Finding the wanted estimated Vickers hardness among crystals of space group P-43m

Using LDA in CP2K, we calculate the estimated Vickers hardness of 10 crystals of space group P-43m one at a time until one lies within 0.2 GPa of 6.7 GPa.

The following table gives the bulk modulus of the candidates, taken from earlier calculations.

| candidate | bulk modulus (GPa) |
|---|---|
| Si7Ge | 94.1 |
| In4SbP3 | 62.4 |
| Si3Sn5 | 59.8 |
| Al4As3P | 77.8 |
| GaAl3As4 | 74.2 |
| B4SbAs3 | 132.2 |
| Si5Ge3 | 88.6 |
| Ge7C | 88.9 |
| GaIn3P4 | 75.0 |
| Ge3Sn5 | 52.5 |

Among crystals of space group P-43m, a higher bulk modulus has mostly gone with a higher estimated Vickers hardness in earlier results. The search uses this to choose candidates.

1. The search begins with Ge3Sn5, which gives 5.0 GPa.
2. We need a higher value and therefore a higher bulk modulus. The next candidate, In4SbP3 (62.4 GPa), yields 4.3 GPa.
3. In4SbP3 does not follow the rule of thumb: its result lies further from the target. Other factors besides the bulk modulus matter, so we continue. Since the value is below the target, the next choice is GaIn3P4, whose bulk modulus is higher at 75.0 GPa. The result is 5.7 GPa.
4. The last two results, joined by a straight line, point to a bulk modulus near 84.0 GPa. Running Si5Ge3, whose bulk modulus of 88.6 GPa is the nearest among those left, gives 9.6 GPa.
5. Drawing a straight line through the last two results gives a bulk modulus of about 78.5 GPa for the target. Next, then, is Al4As3P (77.8 GPa), with 6.7 GPa.

This crystal is the one that was looked for, and the search ends.